Among 10 crystals that contain sulfur, one with a formation energy of −1.3393 eV/atom within 0.0300 eV/atom is sought. The calculations use PBE in the unnamed plane-wave code, one candidate at a time.

The table gives the known mean atomic mass of every candidate.

| candidate | structure | mean atomic mass (u) |
|---|---|---|
| Mg5ZnS6 | R3 | 31.6 |
| Zn3Be2Te3SeS | Pm | 70.8 |
| Cd4Hg2TeS5 | P3m1 | 94.9 |
| Mg3Zn2HgSe2S4 | Cm | 57.5 |
| Sn2SeS | Imma | 87.1 |
| Cd10Te8SeS | Cm | 112.8 |
| Ca4NbAsS8 | C2/m | 41.8 |
| In2CS | R3m | 68.4 |
| CdPbS2 | P3m1 | 95.9 |
| YAuS3 | C2/c | 76.4 |

Guiding the choice is a rule from earlier results for crystals that contain sulfur: a higher mean atomic mass mostly comes with a higher formation energy.

For the first candidate, Cd4Hg2TeS5, the formation energy comes out at −0.4561 eV/atom.

Too high. Next is Ca4NbAsS8, whose mean atomic mass of 41.8 u is lower, with a result of −1.2768 eV/atom.

Joining the last two results by a straight line gives a mean atomic mass of about 37.8 u. Mg5ZnS6, with 31.6 u, is nearest among those left and yields −1.3312 eV/atom.

Here the result is within the tolerance around the target −1.3393 eV/atom, so this is the crystal sought.